The question was which of these 10 crystals of three elements has a band gap of 4.153 eV, give or take 0.200 eV. I ran the candidates one by one with HSE06@PBE in GPAW. The structures were relaxed with PBEsol before these calculations. The table lists the mean atomic mass of each candidate. These values were known beforehand.

```
candidate  structure  mean atomic mass (u)
SnSiO4          Cmmm                    35
NaClO3        P2_1/m                    21
MgCd2Se3        P3m1                    81
LiInO2          R-3m                    38
Mg3CdF8         Pmmm                    28
LuAgS2      I4_1/amd                    87
KAsF6           R-3m                    29
ZrHf5N8          I-4                    78
Mg6Sb3As          Cm                    59
Ga3InAs4        Pmm2                    78
```

I chose by mean atomic mass. In earlier results for crystals of three elements, crystals with a higher mean atomic mass mostly have a smaller band gap. First up was LiInO2. The result was 3.883 eV. That falls short. A crystal with a lower mean atomic mass should help, so I ran SnSiO4, whose mean atomic mass is 35 u. It gave 4.035 eV. This one fits, so I stopped here.